Problem: find the biaxial strain in the (0001) plane for which the volume per atom of HfTi3CN3 (R3m) equals 10.56 Å³ within a tolerance of 0.02 Å³. Calculations use optB88-vdW in CP2K. Consider only -1, 0, +1 and +2 %, since runs at any other setting are not possible here.

At 0 %, the calculation yields 10.27 Å³.

With the value too low, the next setting is chosen on the side indicated by the fact that stretching a crystal usually gives it more volume. This is +2 %, and the result is 10.55 Å³.

The value is accepted. In total, two runs were made.